**Finding a crystal with a set effective electron mass among crystals that contain oxygen**

Among 11 crystals that contain oxygen, I am looking for one with an effective electron mass of 0.24 mₑ, within 0.03 mₑ. I calculate the effective electron mass one candidate at a time with PBE+D4 in VASP. All structures were relaxed beforehand with PBE, and I kept them fixed for the calculations reported here.

For each candidate, the minimum direct gap from earlier calculations is listed below.

```
candidate,structure,minimum direct gap (eV)
Na6IBrO2,P4/mmm,1.9
Zn6Al3GaO12,Cm,1.5
Ca4B3SbO10,Cm,3.7
Zn4B3SbO10,Cm,3.0
ZnO,P6_3mc,0.7
MgSiO3,C2/m,4.7
Cd4B3SbO10,Cm,2.7
SiO2,P6_3/mmc,5.3
MgO,P6_3mc,3.5
AlGaIn2O6,R3,2.0
Na2MgSi2O6,R-3,3.6
```

Among crystals that contain oxygen, earlier results show that a larger minimum direct gap mostly goes with a larger effective electron mass. I let this guide which candidate to try.

I started with Na6IBrO2. Its effective electron mass comes out as 0.29 mₑ. Above target, so the next candidate is Zn6Al3GaO12, with a smaller minimum direct gap of 1.5 eV. It gives 0.24 mₑ. This crystal meets the target of 0.24 mₑ, and I stopped the search here.